Using FLEUR MaX-R8.1 and PW91, the density of states near the Fermi level of 15 crystals that contain niobium is calculated candidate by candidate until one reaches 0.628 states/eV per atom within 0.030 states/eV per atom. The crystal structures used here had previously been relaxed with PBEsol.

For every candidate, the mean atomic mass is known in advance:

| candidate | structure | mean atomic mass (u) |
|---|---|---|
| TiNbRu2 | P4/mmm | 85.7 |
| HfNb2Si3 | Cmmm | 74.8 |
| NbSnPb2O6 | P4/mmm | 72.2 |
| TaNbCo6 | P4/mmm | 78.4 |
| Ta3Nb3Sn2 | Pmm2 | 132.4 |
| NbW | Cmm2 | 138.4 |
| NbN | rock salt | 53.5 |
| ZrNbPb2O6 | P4/mmm | 69.5 |
| TiTaNb2C4 | I-4m2 | 57.8 |
| TiNbSi2 | Pmm2 | 49.2 |
| HfNbSi2 | P4/mmm | 81.9 |
| NbMo2N3 | P-3m1 | 54.5 |
| TiNbGe2 | Cmmm | 71.5 |
| Zr2TiNbN4 | P4/mmm | 47.4 |
| NbCo6W | P-6m2 | 78.8 |

Earlier results for crystals that contain niobium show that those with a higher mean atomic mass mostly have a higher density of states near the Fermi level. This guides the choice of the next candidate. To start, we take Zr2TiNbN4, which gives 0.408 states/eV per atom. To bring the value up, the next candidate has a higher mean atomic mass: NbSnPb2O6 (72.2 u). It returns 0.343 states/eV per atom. Contrary to expectation, NbSnPb2O6 takes us further from the target, a sign that mean atomic mass is not all that counts. We continue searching. As the value falls short of the target, the next candidate should have a higher mean atomic mass. This is HfNbSi2, at 81.9 u, which gives 0.614 states/eV per atom. Since this crystal meets the target, the search is complete after three runs.